# The biaxial strain in the (0001) plane at which AlN (wurtzite) reaches the target minimum direct gap

The aim is to find the biaxial strain in the (0001) plane at which AlN (wurtzite) has a minimum direct gap of 4.69 eV, to within 0.02 eV. Each run uses LDA in VASP. Only the settings -2.4, -1.6, -0.8 and 0 % can be computed.

Run one is made at 0 % and gives 4.37 eV. A value too low at the extreme setting leaves settings on one side only. Of these, -0.8 % comes next. Its result is 4.54 eV. A linear estimate from the last two results puts the target near -1.51 %. The closest setting available, -1.6 %, gives 4.69 eV. The target was 4.69 eV. This result is within the tolerance, so no further run is needed.